**Searching crystals that contain indium for a wanted density of states near the Fermi level**

Using optB86b-vdW in VASP, the density of states near the Fermi level was calculated for one candidate at a time, to find which of 11 crystals that contain indium reaches 0.14 states/eV per atom, within 0.02 states/eV per atom. The crystal structures were relaxed beforehand with PBEsol, a different method from the one used for the values here. The mean atomic mass of every candidate is already known and is listed below.

```
candidate,mean atomic mass (u)
GaInAsN (P3m1),68.37
Sc2InBiN4 (P4/mmm),58.72
InBSb2 (R3m),92.29
In2Cu (C2/m),97.73
In2WMoAs2 (C2/m),109.88
In2CuAg (Pmmm),100.26
GaInSbN (P3m1),80.08
GaInSb2 (Cm),107.02
InPd (CsCl type),110.62
In3Ni2 (P-3m1),92.37
TiInRu2 (P4/mmm),91.21
```

The choice is guided by earlier results for crystals that contain indium. In these, crystals with a higher mean atomic mass mostly also have a higher density of states near the Fermi level.

A first calculation for In3Ni2 yields a density of states near the Fermi level of 0.33 states/eV per atom.

Too high, so we looked for a lower mean atomic mass. The choice is GaInSbN, whose mean atomic mass is 80.08 u, and the result is 0.26 states/eV per atom.

A linear estimate from the last two results points to a mean atomic mass near 59.01 u. The closest remaining candidate is Sc2InBiN4, at 58.72 u, which yields 0.13 states/eV per atom.

That matches the target of 0.14 states/eV per atom, and the search ends with this crystal.